Out of 14 crystals that contain gallium, the goal is one with an effective hole mass of 0.514 mₑ, within 0.060 mₑ. Candidates are calculated one after another with TPSS in VASP 6.6.1. For each candidate, the minimum direct gap is known from earlier work. The table lists them.

| candidate | structure | minimum direct gap (eV) |
|---|---|---|
| Al2Ga3InP6 | P3m1 | 1.1 |
| YScGaN3 | P3m1 | 1.8 |
| GaN | zinc blende | 1.6 |
| Ga3InP4 | P3m1 | 0.9 |
| ScGaN2 | R-3m | 2.7 |
| AlGaIn2O6 | P-6m2 | 2.1 |
| YGaN2 | R-3m | 1.8 |
| Ga2Si2O7 | C2/m | 3.8 |
| Ga5InN6 | P3m1 | 0.6 |
| Al2Ga3As5 | I-4m2 | 1.0 |
| Al2Ga3N5 | I-4m2 | 2.4 |
| Sc2AlGaN4 | R3m | 1.5 |
| AlGa2SbAs2 | I-4m2 | 0.4 |
| Al2Ga3InAs6 | P3m1 | 0.3 |

For crystals that contain gallium, previous results suggest that the minimum direct gap and the effective hole mass tend to rise together. So a candidate with a larger minimum direct gap is likely to have a larger effective hole mass as well.

First up is Al2Ga3InAs6, with an effective hole mass of 0.149 mₑ. Too low. A larger minimum direct gap should help, so Al2Ga3As5 is next, with a minimum direct gap of 1.0 eV, and it gives 0.150 mₑ. To bring the value up, the next candidate needs a larger minimum direct gap. That is GaN, with 1.6 eV, which gives 0.322 mₑ. A straight line through the last two results puts the target at a minimum direct gap of about 2.3 eV. Of the remaining candidates, Al2Ga3N5 comes nearest (2.4 eV), and it gives 0.481 mₑ. So this crystal is the one, found after four runs.